The Young's modulus should be 87.3 GPa, within 0.7 GPa. Candidates: 8 crystals of space group P1 that contain arsenic, calculated in turn with PBE in the unnamed plane-wave code. The candidates and their volumes per atom, as found in earlier calculations, are as follows.

\begin{tabular}{lr}
\hline
candidate & volume per atom (Å³) \\
\hline
Al5InSbAs3P2 & 24.44 \\
Al2In4As5P & 26.79 \\
In4AsPO10 & 13.53 \\
Ga7Sb3As3P & 25.72 \\
Al2In4SbAs3P2 & 27.27 \\
Ga7Sb3As2P2 & 25.25 \\
AlIn5SbAs3P2 & 28.42 \\
AlGa5Sb2As4 & 25.65 \\
\hline
\end{tabular}

Among crystals of space group P1 that contain arsenic, a larger volume per atom has mostly gone with a lower Young's modulus in earlier results. The search uses this to pick candidates.

The first candidate is Ga7Sb3As3P. Its Young's modulus comes out as 84.7 GPa.

Below target. Next is Al5InSbAs3P2, with a smaller volume per atom of 24.44 Å³: 91.2 GPa.

Drawing a straight line through the last two results gives about 25.21 Å³ for the volume per atom. Of those left, Ga7Sb3As2P2 (25.25 Å³) is nearest: 91.2 GPa.

Too high, so a crystal with a larger volume per atom is next: AlGa5Sb2As4 (volume per atom 25.65 Å³). It gives 87.2 GPa.

AlGa5Sb2As4 is within tolerance (87.2 GPa). Total: four runs.